Screening films that contain gallium for a target surface energy

We look for a crystal with a surface energy of 0.660 J/m², within 0.090 J/m², among 12 films that contain gallium. Each candidate is calculated separately with r2SCAN, using the unnamed plane-wave code. The mean nearest-neighbour distance of each candidate is already known from earlier calculations and is listed in the table below.

| candidate | crystal structure | film | mean nearest-neighbour distance (Å) |
|---|---|---|---|
| GaInO3(001) | C2/m | 17.7 Å | 1.89 |
| Sc2Ta2GaAs(110) | F222 | 4.5 Å | 2.70 |
| GaInP2(11-20) | R-3m | 7.5 Å | 2.42 |
| Ga2SbAs(11-20) | R3m | 10.4 Å | 2.49 |
| GaSb(11-20) | wurtzite | 10.7 Å | 2.63 |
| Sc4AlGaN6(010) | C2/m | 4.6 Å | 2.10 |
| AlGa3As2P2(010) | Cm | 3.9 Å | 2.32 |
| SrAlGaSe4(100) | P4/nbm | 3.8 Å | 2.52 |
| AlGaInAs3(10-10) | P6_3mc | 3.5 Å | 2.43 |
| GaAs(10-10) | wurtzite | 13.8 Å | 2.42 |
| Al2GaInN4(100) | I-4 | 11.3 Å | 1.88 |
| GaIn2As3(11-20) | P3m1 | 8.5 Å | 2.53 |

Earlier results for films that contain gallium show that those with a larger mean nearest-neighbour distance mostly have a lower surface energy. This trend guides the choice of the next candidate. The first candidate is AlGaInAs3(10-10), and its surface energy comes out as 0.493 J/m². The value is below the target. The next candidate therefore has a smaller mean nearest-neighbour distance: GaInP2(11-20), at 2.42 Å, gives 0.492 J/m². The result for GaInP2(11-20) went in the opposite direction to what the rule of thumb suggests, so the mean nearest-neighbour distance is not the whole story. We go on with the search. Since the last result is too low, AlGa3As2P2(010) is chosen next for its smaller mean nearest-neighbour distance of 2.32 Å. The calculation gives 0.661 J/m². This is the crystal the search was looking for, so no further candidates need to be checked.